The longitudinal speed of sound of crystals that contain nickel and the search for a given value

Which of 10 crystals that contain nickel has a longitudinal speed of sound of 5.346 km/s, within 0.050 km/s? To find out, I calculated the longitudinal speed of sound of the candidates one at a time with MEAM in LAMMPS. The following table gives the mean nearest-neighbour distance of the candidates, taken from earlier calculations.

<table>
<tr><th>candidate</th><th>structure</th><th>mean nearest-neighbour distance (Å)</th></tr>
<tr><td>NiCu</td><td>P4/mmm</td><td>2.52</td></tr>
<tr><td>Ni4Pd</td><td>R-3m</td><td>2.51</td></tr>
<tr><td>Ni2Pd</td><td>CdI2 type</td><td>2.55</td></tr>
<tr><td>Fe2CoNi</td><td>P4mm</td><td>2.46</td></tr>
<tr><td>FeNi2</td><td>I4/mmm</td><td>2.47</td></tr>
<tr><td>AlNi</td><td>P4/mmm</td><td>2.49</td></tr>
<tr><td>Al2CoNi</td><td>Pmma</td><td>2.46</td></tr>
<tr><td>Co2Ni</td><td>CdI2 type</td><td>2.49</td></tr>
<tr><td>Al2CoNi</td><td>P2_1</td><td>2.39</td></tr>
<tr><td>CoNi3</td><td>Cmmm</td><td>2.49</td></tr>
</table>

In earlier results for crystals that contain nickel, the mean nearest-neighbour distances and longitudinal speeds of sound mostly move in opposite directions, a larger mean nearest-neighbour distance going with a lower longitudinal speed of sound. I used this when choosing among the candidates.

The first candidate was NiCu, for which the longitudinal speed of sound came out as 5.400 km/s. Since this exceeds the target, I turned to a crystal with a larger mean nearest-neighbour distance, namely Ni2Pd (2.55 Å), and obtained 5.343 km/s. This crystal is therefore the one sought, found after two runs.